We are looking for an effective hole mass of 2.1 mₑ, within 0.1 mₑ, among 10 crystals of three elements. The effective hole mass is calculated for one crystal at a time, with PBE in SIESTA 5.4.2. Keep in mind that the geometries come from an earlier relaxation with r2SCAN. From earlier calculations we already know the minimum direct gap of every candidate:

| candidate | minimum direct gap (eV) |
|---|---|
| LiNbS3 (R3c) | 1.1 |
| Zn5Te4Se (R3m) | 0.9 |
| Sc3InN4 (P2_1/m) | 0.9 |
| ZrSiO4 (P2_12_12) | 3.1 |
| ZrTiO4 (Pmmm) | 1.9 |
| Rb2CO3 (P6_3/mcm) | 3.9 |
| TaNbO5 (Pmm2) | 2.5 |
| MgZnO2 (Pmmn) | 2.4 |
| LaNbO4 (Cmmm) | 2.3 |
| HfSn5N8 (I-4) | 0.4 |

Earlier results for crystals of three elements show that those with a larger minimum direct gap mostly have a larger effective hole mass. We use this to guide the choice.

The first candidate is LiNbS3. Its effective hole mass comes out as 0.8 mₑ.

Since the result is too low, TaNbO5 comes next. Its minimum direct gap of 2.5 eV is larger. The calculation gives 2.0 mₑ.

That matches the target of 2.1 mₑ, so the search ends with this crystal.